Target for this search: a transverse speed of sound of 2.653 km/s, within 0.090 km/s, among 11 crystals that contain tin. Candidates are calculated in turn with PET-OMAD-S in UPET 0.3.1.

Each candidate's mean nearest-neighbour distance, taken from earlier calculations, appears in the following table.

| candidate | structure | mean nearest-neighbour distance (Å) |
|---|---|---|
| Zr3TiNi4Sn4 | P-43m | 2.5946 |
| InAg6Sn | P4/mmm | 2.9333 |
| Si4SnC5 | I-4m2 | 1.9226 |
| SnPbTe2 | P4/mmm | 3.1848 |
| TiSn3Se4S4 | C2/m | 2.5413 |
| Mg8GeSn3 | Pm-3m | 2.8356 |
| Si9Ge2Sn | Cm | 2.3730 |
| GeSnPb2 | P-4m2 | 2.7972 |
| GeSnO4 | I4_1/a | 1.8395 |
| Mg2SiSnAs4 | I-4 | 2.4574 |
| Mg4Cu4SnSb3 | P-43m | 2.6587 |

Guiding the choice is a rule from earlier results for crystals that contain tin: as mean nearest-neighbour distance rises, transverse speed of sound mostly falls.

For the first candidate, SnPbTe2, the transverse speed of sound comes out at 1.678 km/s.

The value lies below the target. A candidate with a smaller mean nearest-neighbour distance is needed. Mg8GeSn3, at 2.8356 Å, gives 2.670 km/s.

With this result the crystal that was looked for has been found.